Among 16 crystals that contain nitrogen, we look for one that reaches a formation energy of -0.95 eV/atom, within 0.07 eV/atom, calculating each candidate with PET-MAD-S 1.6 in UPET 0.3.1.

The table below lists the mean nearest-neighbour distance of every candidate, taken from earlier calculations.

| candidate | structure | mean nearest-neighbour distance (Å) |
|---|---|---|
| YScAl3GaN6 | C2 | 2.0522 |
| Zr2Hf2CN2 | P2 | 2.2522 |
| Hf5CN4 | R-3m | 2.2631 |
| AlGaIn4N6 | P3m1 | 2.0310 |
| Nb3CN2 | P-3m1 | 2.2047 |
| SrLiN | P4_2/mmc | 2.1828 |
| CuAsN2 | C2 | 1.8455 |
| Ti3NbAl2N2 | P3m1 | 2.2744 |
| Y2GaInN4 | I-4m2 | 2.1828 |
| Nb2VCN2 | C2 | 2.1713 |
| HfNb2V2N5 | R3m | 2.1372 |
| YSc6AlN8 | Fm-3m | 2.2035 |
| In2B2PN3 | Cm | 1.7380 |
| Hf2TiNb4N7 | Imm2 | 2.1740 |
| Sc3GaIn2N6 | Cm | 2.0590 |
| Si2GeN4 | I-42d | 1.7527 |

Among crystals that contain nitrogen, a larger mean nearest-neighbour distance mostly goes with a lower formation energy, as earlier results show. The search uses this to choose its candidates.

We begin with AlGaIn4N6 and obtain -0.38 eV/atom.

A larger mean nearest-neighbour distance should bring the value down, so we try SrLiN (2.1828 Å) and find -0.65 eV/atom.

Since the value is too high, we choose Hf5CN4, with a larger mean nearest-neighbour distance of 2.2631 Å. The calculation gives -1.78 eV/atom.

Since the value is too low, we choose Nb3CN2, with a smaller mean nearest-neighbour distance of 2.2047 Å. The calculation gives -1.00 eV/atom.

So the search ends here, with the crystal it looks for.